Which of 9 lead-doped crystals has a maximum gap near the Fermi level of 3.29 eV within 0.10 eV? To answer this, candidates were calculated one after another using r2SCAN as implemented in VASP. Each candidate's distance to the site's neighbours is already known from earlier calculations, and the values are tabulated as follows.

```
candidate	crystal structure	defect	mean distance to neighbours (Å)
Sr2HfSnO6	I4/m	Pb-doped, cell of 40 atoms	2.1320
GaAgTe2	I-42d	Pb-doped, cell of 32 atoms	3.0965
AlGa2As3	P3m1	Pb-doped, cell of 24 atoms	2.7230
Al2SiO5	P-1	Pb-doped, cell of 32 atoms	2.2422
NbAu3Te4	P-43m	Pb-doped, cell of 32 atoms	3.0537
ScAl2InN4	I-4	Pb-doped, cell of 32 atoms	2.3070
Al5B2As5P2	R3m	Pb-doped, cell of 42 atoms	2.6946
LiIO3	P6_3	Pb-doped, cell of 30 atoms	2.4714
ScTaO4	P2/c	Pb-doped, cell of 24 atoms	2.2920
```

The choice of the next candidate draws on earlier results for lead-doped crystals, in which a larger distance to the site's neighbours was mostly accompanied by a smaller maximum gap near the Fermi level. For Pb-doped ScTaO4, taken first, the result is 2.35 eV. As the result falls short of the target, we turned to Pb-doped Sr2HfSnO6, whose distance to the site's neighbours is smaller (2.1320 Å). The calculated value is 3.47 eV. From the last two results, a linear estimate gives a distance to the site's neighbours of approximately 2.1577 Å. Among the candidates not yet calculated, Pb-doped Al2SiO5 (2.2422 Å) is nearest, and its value is 3.33 eV. At 3.33 eV, Pb-doped Al2SiO5 fulfils the target of 3.29 eV, and the search ends after three runs.